Adjusting biaxial strain in the (001) plane to reach a chosen mean nearest-neighbour distance in SnSiO4 (Cmmm)

At which biaxial strain in the (001) plane does the mean nearest-neighbour distance of SnSiO4 (Cmmm) come to 1.8449 Å, within 0.0010 Å? Calculations with rigid-ion Morse, run in LAMMPS, are used to settle this. Calculations are limited to a fixed set of settings, namely 0, +0.8, +1.6 and +2.4 %.

A first calculation at 0 % yields 1.8423 Å. The latest result is too low. The next setting is taken from the side indicated by the fact that stretching a crystal usually moves its atoms apart, so the search proceeds to +0.8 %, where the value is 1.8492 Å. Between 0 % and +0.8 %, two neighbouring settings, the result crosses the target of 1.8449 Å, although neither run lands within the tolerance. The workflow reports 0 % as the closest, with 1.8423 Å, and notes that interpolating linearly between the two results gives about +0.30 %.